## Determination of the biaxial strain in the (001) plane at which In3SbAsP (Cm) attains a specified volume per atom

At what biaxial strain in the (001) plane does the volume per atom of In3SbAsP (Cm) reach 29.5 Å³, within 0.1 Å³? Calculations with MACE-MPA-0 in MACE 0.3.16 are used to answer this. Only the settings -3.6, -2.4, -1.2 and 0 % may be used for the runs.

At 0 %, the starting point, the result is 30.5 Å³.

The value so far is too high. Since stretching a crystal usually gives it more volume, the next setting is −2.4 %, which gives 29.9 Å³.

Drawing a straight line through the two latest results gives roughly −4.0 %. The run is made at −3.6 %, the nearest available, and returns 29.5 Å³.

The result meets the target within the tolerance, and the search stops here, after three runs.

For reference, the runs are set out below in the order in which they were made.

| strain (%) | volume per atom (Å³) |
|---|---|
| 0 | 30.5 |
| −2.4 | 29.9 |
| −3.6 | 29.5 |